Search among films that contain arsenic for a target minimum direct gap

Task: find which of 12 films that contain arsenic has a minimum direct gap of 0.313 eV, within 0.040 eV. The minimum direct gap is calculated for one candidate at a time with PBE in the unnamed code.

Earlier calculations give the following values of mean nearest-neighbour distance for the candidates.

```
candidate,crystal structure,film,mean nearest-neighbour distance (Å)
CaLiAs(10-10),P-62m,12.4 Å,2.7800
GaIn3As4(11-20),R3m,8.6 Å,2.5888
Sb2As2Te3S3(010),C2/m,4.0 Å,2.4690
GaInAsP(010),Cm,8.2 Å,2.4468
AlAs(10-10),wurtzite,6.9 Å,2.4244
AlGaInAs3(010),Imm2,10.4 Å,2.5084
GaInAs2(11-20),R3m,8.4 Å,2.5217
Al2Ga3SbAs4(010),Imm2,8.3 Å,2.4875
In5AsP4(11-20),R3m,4.2 Å,2.5259
Al9As2PN6(100),–,"10 Å, P at the surface",1.9664
Al2Ga2AsP3(010),Cm,3.9 Å,2.3228
InAs(110),zinc blende,17.5 Å,2.6648
```

The choice of candidates follows a trend seen earlier for films that contain arsenic. Where the mean nearest-neighbour distance is larger, the minimum direct gap is mostly smaller.

First candidate: Sb2As2Te3S3(010). Calculated minimum direct gap: 1.526 eV. Too high. Moving to a larger mean nearest-neighbour distance, InAs(110) (2.6648 Å) is calculated and yields 0.329 eV. This is the crystal that was looked for, and the search ends.